# Finding a target volume per atom for Al2SbAs (P-4m2) by varying the biaxial strain in the (001) plane

At which biaxial strain in the (001) plane does the volume per atom of Al2SbAs (P-4m2) reach 26.081 Å³, within 0.030 Å³? We answer this with calculations using PBEsol in Quantum ESPRESSO 7.5. Runs are available at -0.75, 0, +0.75 and +1.5 % and at no other settings.

The first run, at 0 %, gives 25.898 Å³. The result is too low, and stretching a crystal usually gives it more volume. Following that, we choose +0.75 % for the next run and obtain 26.089 Å³. That result is close enough to 26.081 Å³, and we can stop.